The aim was to find which of 11 crystals of two elements had a minimum direct gap of 1.348 eV, within 0.080 eV. The minimum direct gap was calculated for one candidate at a time with HSE06+D3(BJ) in VASP 6.6.1. The crystal structures had been relaxed with r2SCAN+D3(BJ) before these calculations. The following table lists the mean atomic mass of each candidate, which was known before any calculation.

| candidate | mean atomic mass (u) |
|---|---|
| SnO (P4/nmm) | 67.4 |
| Te2C (Cmce) | 89.1 |
| C5Cl4 (P2_1/c) | 22.4 |
| HfSe2 (CdI2 type) | 112.1 |
| BeSe (NiAs type) | 44.0 |
| GaTe (R3m) | 98.7 |
| ZrSe2 (R3m) | 83.1 |
| GaTe (P6_3/mmc) | 98.7 |
| SeO2 (Aea2) | 37.0 |
| SiTe2 (Ibam) | 94.4 |
| MoF6 (Pnma) | 30.0 |

For crystals of two elements, earlier results indicated that the minimum direct gap is mostly smaller where the mean atomic mass is higher. This was used to pick candidates.

The search started from SiTe2, which gave 0.963 eV.

Being too low, this pointed to a crystal with a lower mean atomic mass. The choice was ZrSe2, with 83.1 u, and it gave 1.577 eV.

The straight line through the two latest results met the target at a mean atomic mass of about 87.3 u, and Te2C, at 89.1 u, was the nearest candidate left. It gave 1.361 eV.

With this, the crystal matching 1.348 eV had been found, after three runs.